Which of 13 crystals that contain tantalum has a density of 8.26 g/cm³, within 0.30 g/cm³? We calculate the density for one candidate at a time, with PBEsol in Quantum ESPRESSO.

For all candidates the mean atomic mass is known in advance. Here it is:

```
candidate	structure	mean atomic mass (u)
HfTaPb2O6	Fm-3m	87
Ta2CuRu	P4mm	132
TaBiO4	I4_1/amd	76
ScTaO4	P2/c	48
TiTaC2	R-3m	63
TaNbSi2	Pmm2	83
NaLaTa2O6	P4/mmm	62
TaAlN2O	Fmmm	50
Ta2VWSi6Ge2	I4mm	76
Ti3TaW4	Cmmm	132
TaAgP2	R-3m	88
TaNb3O8	C2/m	49
TiTaWN3	P-6	76
```

Earlier results for crystals that contain tantalum show that those with a higher mean atomic mass mostly have a higher density. We use this to guide the choice.

The search begins with Ti3TaW4, at a density of 13.76 g/cm³. Too high. TaBiO4 has a lower mean atomic mass, 76 u. Its result is 8.06 g/cm³. So this crystal is the one we want. The search ends.